At which biaxial strain in the (0001) plane does the density of Ni5AuSn6 (R-3) reach 9.38 g/cm³, within 0.01 g/cm³? Calculations with r2SCAN in the unnamed code answer this. Each run must use one of the following settings: -2.25, -1.5, -0.75 and 0 %.

The first run, at -2.25 %, gives 9.51 g/cm³. So far the value is too high. Given that stretching a crystal usually lowers its density, -0.75 % is run next and produces 9.38 g/cm³. That is close enough to 9.38 g/cm³, and no further runs are made.